For BaSrZr2O6 (P4/mmm), the aim is to find the biaxial strain in the (001) plane at which the in-plane stress becomes 2.512 GPa, within 0.600 GPa. This was done with PBEsol, using VASP. I should say that runs are possible at -1.5, -0.75, +0.75 and +1.5 % and at nothing in between.

The first setting tried was −0.75 %, and it gave −2.922 GPa. Up to now the value is too low. It is known that more stretching needs more tensile stress. Following that, the search moves on to +1.5 %, where the result is 5.175 GPa. A linear estimate from the last two runs gives about +0.76 %. The next run was therefore at +0.75 %, the nearest available setting, with a result of 2.697 GPa. That meets the target within the tolerance, so there was no need to go further. In all, the search used three runs.